Which of 11 crystals of two elements has a band gap of 8.4 eV, within 0.2 eV? We calculate the band gap for one candidate at a time with DD-RSH-CAM in the unnamed code. We took the crystal structures as relaxed beforehand with r2SCAN. The table below lists the known mean atomic mass of each candidate.

```
candidate           mean atomic mass (u)
GeF3 (Fm-3m)                       32.41
PbTe (zinc blende)                167.40
CdS (R3m)                          72.23
PbF3 (Fm-3m)                       66.05
SrO2 (Cmcm)                        39.87
GaN (wurtzite)                     41.87
SiF3 (Fm-3m)                       21.27
SnF3 (Fm-3m)                       43.93
Al2O3 (R-3c)                       20.39
GeO2 (rutile)                      34.88
Y2O3 (R-3c)                        45.16
```

Among crystals of two elements, a higher mean atomic mass has mostly gone together with a smaller band gap in earlier results. This helps us decide which candidate to try. We start with Y2O3, which gives 7.5 eV. Since this falls short, the next candidate should have a lower mean atomic mass. We take GeF3, with 32.41 u, and get 7.7 eV. Too low, so we move to a lower mean atomic mass and try SiF3 (21.27 u). Its result is 8.4 eV. This is the crystal we were looking for, and the search ends here.